Which of 14 crystals that contain tellurium has a density of 5.705 g/cm³, within 0.100 g/cm³? We calculated the density with r2SCAN in GPAW 26.7.0, one candidate at a time.

The mean atomic mass of each candidate is already known and is listed below.

| candidate | mean atomic mass (u) |
|---|---|
| Ge2TeSe (P4/mmm) | 87.96 |
| Ga2TeS (R-3m) | 74.78 |
| Cd2TeSe (P4/mmm) | 107.85 |
| Rb4TeS (R-3m) | 83.59 |
| In2TeS (P4/mmm) | 97.32 |
| Mg3HgTe2S2 (P3m1) | 74.10 |
| ScAgTeS (I2_12_12_1) | 78.12 |
| Y4As2Te3 (P-6m2) | 98.70 |
| Mg3ZnTeSe2S (Amm2) | 56.99 |
| Zn3BeTe4 (P3m1) | 89.44 |
| ZnCd3Te4 (Amm2) | 114.13 |
| LaCrTeO6 (P-31c) | 46.06 |
| ZnTe (rock salt) | 96.49 |
| SnTe (R3m) | 123.16 |

Earlier results establish a tendency within crystals that contain tellurium: those with a higher mean atomic mass mostly have a higher density. The candidates were chosen with this in mind.

1. The calculation for Mg3HgTe2S2, taken first, gives 4.327 g/cm³.
2. Since the result is too low, Y4As2Te3, whose mean atomic mass is higher at 98.70 u, was calculated next, giving 5.160 g/cm³.
3. Fitting a straight line to the last two points, the target corresponds to a mean atomic mass near 114.79 u. ZnCd3Te4, at 114.13 u, is the nearest candidate left and yields 5.704 g/cm³.

This crystal thus satisfies the target of 5.705 g/cm³ within the tolerance and is the one sought.